This search looks for the pressure that brings the mean nearest-neighbour distance of Zn2Cd3HgTe6 (P3m1) to 2.69 Å. A deviation of up to 0.01 Å is accepted. All runs use Stillinger-Weber in LAMMPS 22 Jul 2025. Only the settings 0, 1.5, 3, 4.5 and 6 GPa were available for the runs.

A first calculation at 4.5 GPa returns 2.65 Å. The result so far is too low. It is known that pressure usually brings the atoms closer together. The next run therefore uses 3 GPa. It gives 2.67 Å.

A linear estimate from the last two points puts the target near 1.5 GPa. We run at 1.5 GPa, the closest setting available. The result is 2.69 Å. The result is within the tolerance. No further runs are needed.